The question to be answered is at which thickness of a film with (10-10) faces the work function of TaNb2N3 (R32) reaches 4.09 eV, within 0.01 eV. It is answered by calculations with PBE in VASP 6.6.1. It is assumed that runs are possible at 4.4, 5.9, 7.4 and 8.9 Å and at no other settings.

A starting value of 4.17 eV is obtained at 8.9 Å. A result that is too high was obtained at the extreme setting used first. Hence only the settings on the remaining side need be considered. With 7.4 Å, the value 4.15 eV is found. Since the last step did not go far enough, 4.4 Å is tried next, in the same direction. The result is 3.93 eV. Since the target falls between the values obtained at 4.4 Å and 7.4 Å, an intermediate setting, 5.9 Å, is chosen. The result is 4.09 eV. Since this lies within the tolerance, no further run is needed.